For Si (I4/mmm), we look for the share of Si replaced by Ge that gives a volume per atom of 22.71 Å³ within 0.10 Å³. The volume per atom is calculated with r2SCAN, using GPAW. The available settings are 0, 37.5, 62.5, 87.5 and 100 %. Values between them cannot be run.

We start at 0 %. The result is 21.34 Å³. The result of the first run, made at the edge of the range of settings, was below the target. This leaves settings on one side only. Of these, 37.5 % is run next, with the result 22.34 Å³.

A linear estimate from the last two runs puts the target near 51 %. We use the closest available setting, 62.5 %. It gives 23.06 Å³. Here the search stops without success. The closest result is 23.06 Å³, from 62.5 %. It is one of two neighbouring settings, 37.5 % and 62.5 %, whose results lie on either side of the target of 22.71 Å³. Neither is within the tolerance. A straight line between these two results meets the target at about 50 %.

All runs from this section are collected in the following table, in the order they were carried out.

| share replaced (%) | volume per atom (Å³) |
|---|---|
| 0 | 21.34 |
| 37.5 | 22.34 |
| 62.5 | 23.06 |